This entry records a search for the thickness of a film with (100) faces that brings the mean nearest-neighbour distance of SiC (C2/m) to 1.739 Å, with a tolerance of 0.003 Å. Each run uses r2SCAN in VASP. The settings open to calculation are limited to 5, 10, 14.9 and 19.9 Å.

The search begins at 14.9 Å, which gives 1.733 Å.

As the result is too low and the direction is not yet known, a further run is made at 19.9 Å. This gives 1.740 Å.

As this is within the tolerance around the target, the search ends.